Among 8 chlorine-doped crystals that contain oxygen, we look for a maximum gap near the Fermi level of 4.358 eV, within 0.100 eV. The maximum gap near the Fermi level of each candidate is calculated in turn, with LDA in VASP 6.6.1.

For each candidate, the distance to the site's neighbours is known from previous calculations. We list these values first.

```
candidate   crystal structure                      defect  mean distance to neighbours (Å)
CsAlO2                  Fd-3m  Cl-doped, cell of 32 atoms                            2.310
MgSiO3                   C2/m  Cl-doped, cell of 30 atoms                            2.316
BaSnO3       cubic perovskite  Cl-doped, cell of 40 atoms                            2.374
Ta2O5                    Cmmm  Cl-doped, cell of 28 atoms                            2.436
Li2Si2O5                 Ccc2  Cl-doped, cell of 36 atoms                            2.224
Na2SiO3                Cmc2_1  Cl-doped, cell of 36 atoms                            2.264
ZrHfTi2O8                Cmm2  Cl-doped, cell of 24 atoms                            2.445
Ba2SrSn3O9              P-3m1  Cl-doped, cell of 30 atoms                            2.510
```

The search is guided by a trend seen in earlier results for chlorine-doped crystals that contain oxygen, where a larger distance to the site's neighbours mostly goes with a smaller maximum gap near the Fermi level. The first candidate is Cl-doped Ba2SrSn3O9, and its maximum gap near the Fermi level comes out as 0.612 eV. We fell short, so next comes Cl-doped Na2SiO3, whose distance to the site's neighbours of 2.264 Å is smaller. Its result is 3.555 eV. Since we are below the target, we move to a smaller distance to the site's neighbours. The candidate is Cl-doped Li2Si2O5 (2.224 Å), and it gives 4.321 eV. At 4.321 eV, Cl-doped Li2Si2O5 meets the target of 4.358 eV, and the search ends after three runs.